The question addressed here is which of 12 crystals that contain barium reaches a formation energy of -3.151 eV/atom, with a tolerance of 0.100 eV/atom. It is answered by calculating the formation energy with MACE-MPA-0 in MACE 0.3.16, candidate by candidate.

The table below shows the mean nearest-neighbour distance of each candidate, as obtained in earlier calculations.

```
candidate    structure  mean nearest-neighbour distance (Å)
BaCaLuAsO6      P4/nmm                                2.076
Ba4S3O           Pm-3m                                3.146
BaScSiGe          Amm2                                2.792
BaSrGa8           C2/m                                2.791
BaPdSe3       P6_3/mmc                                2.734
BaSr2Ge3O9      P4/mmm                                2.096
BaZr2SnO6         Amm2                                2.160
Ba4Zr5PbO15       Cmmm                                2.295
BaEu3O4          Pm-3m                                2.625
BaBeTe2           R-3m                                2.972
Ba2PbP2          P-4m2                                3.155
Ba2HfRuO6       P4/mmm                                2.220
```

Previous results for crystals that contain barium suggest that the formation energy is mostly higher when the mean nearest-neighbour distance is larger, and the candidates are chosen accordingly.

1. The initial calculation, for BaEu3O4, returns -2.765 eV/atom.
2. That is too high, so the next candidate has a smaller mean nearest-neighbour distance: Ba4Zr5PbO15, at 2.295 Å. It gives -3.214 eV/atom.

This crystal therefore meets the target of -3.151 eV/atom within the tolerance and is the one sought.